Using PBEsol in VASP 6.6.1, I searched for the biaxial strain in the (001) plane at which ScGaInN3 (Imm2) has a maximum zone-centre phonon frequency without LO shift of 603.7 cm⁻¹, within 3.0 cm⁻¹. Calculations are possible at -2.4, -1.2, 0, +1.2 and +2.4 % only, and at no other setting.

At 0 %, the first run gives 633.3 cm⁻¹. That is too high, and one run does not show which way to go, so I made a second run at -1.2 %. It gives 647.2 cm⁻¹. The linear estimate from the last two runs is about +2.6 %. I used +2.4 %, the nearest setting available, and it gives 605.1 cm⁻¹. With this result the search is finished, after three runs in total.